## Finding the strain along [110] under uniaxial stress that gives Zr2CuAgSi4 (P-4m2) a chosen volume per atom

The task is to find the strain along [110] under uniaxial stress at which Zr2CuAgSi4 (P-4m2) has a volume per atom of 16.333 Å³, give or take 0.008 Å³. We use PET-OMat-S in UPET 0.3.1 and try one setting after another. Only -1, -0.5, 0, +0.5 and +1 % are available as settings for the runs, and any answer must be chosen from among them.

We begin with a first run at +0.5 %, which gives 16.373 Å³. Because the current value is too high, we need to push it the other way. Here a basic physical fact helps: stretching a crystal usually gives it more volume. Following it, we choose 0 % and obtain 16.332 Å³. The run at 0 % gives 16.332 Å³, which meets the target, and the search ends here after two runs.